Among 14 crystals that contain aluminium, one with a formation energy of −0.85 eV/atom is sought. The tolerance is 0.03 eV/atom. Calculations use PET-MAD-S 1.6 in UPET and cover one candidate per run.

Input data: the volume per atom of each candidate, from earlier calculations.

| candidate | structure | volume per atom (Å³) |
|---|---|---|
| ScAlIn2N4 | Cm | 13.895 |
| Al5GeSn2 | P3m1 | 22.377 |
| GaAlN2 | R-3m | 8.781 |
| AlIn2As3 | Cmc2_1 | 26.461 |
| AlGaSbAs | Pmm2 | 25.919 |
| Al4AsP3 | P-43m | 21.093 |
| Al2In2SbAs5 | R3m | 27.148 |
| LiAl3 | Cu3Au type | 16.001 |
| AlCuAg2 | Cm | 15.096 |
| Al4GaInN6 | Pm | 11.380 |
| AlWB | Cmcm | 11.487 |
| Al2GaAsN2 | Cm | 13.829 |
| AlGa3In2Sb6 | Cm | 31.005 |
| Al8Bi4As3P | R3m | 27.039 |

Earlier results cover crystals that contain aluminium. Within this group, the formation energy is mostly higher when the volume per atom is larger. This trend guides the next choice. First, Al5GeSn2 is tried. Its formation energy is 0.21 eV/atom. Since the value is too high, GaAlN2 follows. Its volume per atom of 8.781 Å³ is smaller. The calculation gives −0.83 eV/atom. This crystal matches the target of −0.85 eV/atom. The search is complete after two runs.